### Searching over biaxial strain in the (001) plane for a target volume per atom in Al5GaN6 (Cm)

At which biaxial strain in the (001) plane does the volume per atom of Al5GaN6 (Cm) come to 10.956 Å³, within 0.030 Å³? I answered this with PBE calculations in VASP. The available settings are -2, -1, 0, +1 and +2 %. No runs are possible between or beyond these values.

The search began at 0 %, with a result of 10.818 Å³.
The current value is too low. Stretching a crystal usually gives it more volume, so I chose +1 % as the next setting. It gave 10.962 Å³.
Since this lies within the tolerance, no further runs were needed. The search took two runs in total.